Which of these 12 crystals that contain rubidium reaches a linear thermal expansion coefficient at 300 K of 49 ×10⁻⁶/K, to within 1 ×10⁻⁶/K? Candidates were calculated one by one, PET-OMAD-S in UPET.

The table lists the shear modulus for each candidate, from previous calculations.

| candidate | structure | shear modulus (GPa) |
|---|---|---|
| Rb6TeSe2 | Immm | 6.05 |
| RbKMg2F6 | Fm-3m | 45.28 |
| Rb6Te2Se | Immm | 6.51 |
| Rb2IBr | P4/mmm | 5.92 |
| Rb3VO8 | I-42m | 14.95 |
| CsRb3Pd2C4 | Cm | 13.24 |
| CsRb2I3 | P-3m1 | 7.61 |
| RbKBr2 | P4/mmm | 7.32 |
| RbScSe2 | R-3m | 24.98 |
| RbLiS | P4/nmm | 17.54 |
| CsRbPdC2 | P3m1 | 14.04 |
| Rb3KI4 | Pm-3m | 4.93 |

Among crystals that contain rubidium, a higher shear modulus has mostly gone with a smaller linear thermal expansion coefficient at 300 K in earlier results, so the search uses that.

Starting with Rb6Te2Se, the linear thermal expansion coefficient at 300 K comes out as 32 ×10⁻⁶/K.

The result is too low. Rb3KI4, whose shear modulus is 4.93 GPa and so lower, gives 49 ×10⁻⁶/K.

This crystal meets the target within the tolerance. Total: two runs.